We have 11 crystals of four elements and want the one whose minimum direct gap is 2.1 eV, give or take 0.1 eV. Each candidate is calculated separately with HSE06@PBE in GPAW. Before these calculations, the structures had been relaxed with a different method, r2SCAN+rVV10. The mean atomic mass is already known for every candidate, as listed below.

<table>
<tr><th>candidate</th><th>mean atomic mass (u)</th></tr>
<tr><td>MgZrGe2O5 (P3m1)</td><td>37.9</td></tr>
<tr><td>GeSb2Te3Se (Pm)</td><td>111.1</td></tr>
<tr><td>Pb4Bi4Te5Se5 (Pm)</td><td>149.9</td></tr>
<tr><td>SnPHO3 (Cc)</td><td>33.1</td></tr>
<tr><td>GeSnBi4Te8 (C2/m)</td><td>146.3</td></tr>
<tr><td>Ge3SnTeSe3 (Pm)</td><td>87.6</td></tr>
<tr><td>PtSnSe2S2 (Pm)</td><td>89.3</td></tr>
<tr><td>W2Te2SeS (P3m1)</td><td>122.3</td></tr>
<tr><td>Ca2GeSnF8 (P4mm)</td><td>35.3</td></tr>
<tr><td>Ge2Sn2Se3S (Pm)</td><td>81.5</td></tr>
<tr><td>GaBAsP (R3m)</td><td>46.6</td></tr>
</table>

Looking at earlier results for crystals of four elements, the ones with a higher mean atomic mass mostly show a smaller minimum direct gap, so the mean atomic mass serves as a guide in the choice.

Starting with GeSb2Te3Se, the result is 0.6 eV. The result is below the target, so I moved to a crystal with a lower mean atomic mass, namely Ge2Sn2Se3S (81.5 u). That gives 1.5 eV. That is too low, so the next candidate should have a lower mean atomic mass: GaBAsP, with 46.6 u. It gives 2.0 eV. So this crystal is the one, found after three runs.